One at a time, 15 crystals that contain sulfur are calculated with r2SCAN in the unnamed code until one gives a maximum zone-centre phonon frequency without LO shift of 215.87 cm⁻¹ within 6.00 cm⁻¹. Previously calculated values of the mean nearest-neighbour distance for all candidates are collected in the table that follows.

| candidate | structure | mean nearest-neighbour distance (Å) |
|---|---|---|
| Sn3TeS2 | P-3m1 | 2.9624 |
| Cd2HgS3 | Imm2 | 2.5479 |
| Zn5TeSeS3 | R3m | 2.3824 |
| AlAgSeS | I2_12_12_1 | 2.3721 |
| SnS | Pnma | 2.6341 |
| MgZn4S5 | R3m | 2.3424 |
| CuSbS2 | Pnma | 2.3276 |
| ZnS | zinc blende | 2.3335 |
| Sr2MgS3 | P-3m1 | 2.8502 |
| Zn2SeS | I-42d | 2.3676 |
| Zn3HgS4 | Pm | 2.3560 |
| Cd5TeSeS3 | R3m | 2.5900 |
| Zn6SeS5 | P3m1 | 2.3434 |
| HfTiS4 | P2_1/m | 2.4834 |
| AlWS4 | C2/m | 2.3173 |

Earlier results for crystals that contain sulfur indicate that those with a larger mean nearest-neighbour distance mostly have a lower maximum zone-centre phonon frequency without LO shift, which is used to guide the search. We begin with Zn6SeS5, obtaining 338.69 cm⁻¹. A larger mean nearest-neighbour distance is needed, and SnS (2.6341 Å) is calculated next, returning 295.22 cm⁻¹. Next is Sr2MgS3, whose mean nearest-neighbour distance of 2.8502 Å is larger. Its result is 316.23 cm⁻¹. This departure for Sr2MgS3 shows that mean nearest-neighbour distance does not fully determine the outcome. We continue with the remaining candidates. Since the value is too high, Sn3TeS2 is tried next, having a larger mean nearest-neighbour distance of 2.9624 Å. It yields 218.34 cm⁻¹. This identifies the crystal sought, which concludes the search.